## Search over biaxial strain in the (001) plane for a target mean nearest-neighbour distance of TiMo2SnS8 (C2/m)

Target: a mean nearest-neighbour distance of 2.4391 Å (tolerance 0.0005 Å) for TiMo2SnS8 (C2/m), to be reached by adjusting the biaxial strain in the (001) plane. Method PET-OMat-S, code UPET 0.3.1. Runs are possible at -0.8, 0, +0.8 and +1.6 % only.

Starting at +1.6 % gives 2.4425 Å.

The result so far is too high, and stretching a crystal usually moves its atoms apart. This points to 0 %. Result: 2.4354 Å.

A linear estimate from the last two runs puts the target near +0.83 %. The next run is at +0.8 %, the closest setting available, and gives 2.4388 Å.

This matches the target within tolerance. Three runs in total.